**Share of Si replaced by Sn and the Debye temperature of SiGe (zinc blende)**

This section determines the share of Si replaced by Sn at which the Debye temperature of SiGe (zinc blende) reaches 437.5 K, within 10.0 K, using PET-OMat-S calculations in UPET. Calculations are available only at the settings 0, 25, 50, 75 and 100 %.

The first run, at 50 %, gives 304.6 K. The value is below the target, but one result cannot show how the setting should change. A second run at 25 % gives 364.5 K. Because the previous step fell short, the setting is advanced to 0 %. The result is 438.9 K. The result therefore matches the target of 437.5 K within the tolerance, and no further runs are needed. Between the calculated points, the exact target of 437.5 K corresponds to roughly 0.5 %.

The following table gives all runs in the order in which they were carried out.

| share replaced (%) | elastic Debye temperature (K) |
|---|---|
| 50 | 304.6 |
| 25 | 364.5 |
| 0 | 438.9 |